Screening crystals of space group P312 by longitudinal speed of sound

We searched 10 crystals of space group P312 for one with a longitudinal speed of sound of 3.4 km/s, within 0.2 km/s, computing the longitudinal speed of sound of each candidate in turn with PET-OMat-S in UPET 0.3.1.

The volume per atom of every candidate is available from earlier calculations and is collected here.

```
candidate,volume per atom (Å³)
TaAl10W,15.83
TiMoN2,9.91
LaZrTaO6,14.66
CdSnPbCl6,29.63
TiAl10W,15.78
ZrMoN2,11.22
SrMoGeO6,13.84
HfMoN2,11.04
LaHfTaO6,14.53
CaSnPbCl6,30.96
```

Earlier results for crystals of space group P312 show that those with a larger volume per atom mostly have a lower longitudinal speed of sound, which guides the choice among these candidates.

We started with HfMoN2, which gives 6.5 km/s.

This is too high, so we turned to a crystal with a larger volume per atom: CdSnPbCl6, whose volume per atom is 29.63 Å³, gives 3.4 km/s.

This lies within the tolerance around the target of 3.4 km/s, so this crystal is the one sought, found after two runs.